How we set the minimum direct gap of Hf2TiO6 (I4/mmm) by changing the pressure

We wanted to find the pressure at which Hf2TiO6 (I4/mmm) had a minimum direct gap of 1.61 eV, give or take 0.01 eV. For that we ran PBE in CP2K. The geometries came from an earlier relaxation with PBEsol. Only the settings 0, 4, 8 and 16 GPa are admissible for the calculations.

We started at 16 GPa and got 1.65 eV. That first run, at the outermost setting, gave a value that was too high. Nothing lay past it, so we went the other way to 4 GPa, and the result was 1.57 eV.

Going by a straight line through the two latest results, the target sat at roughly 10.0 GPa. The closest setting on offer was 8 GPa, which came out at 1.60 eV. So we had hit the target within the tolerance and stopped.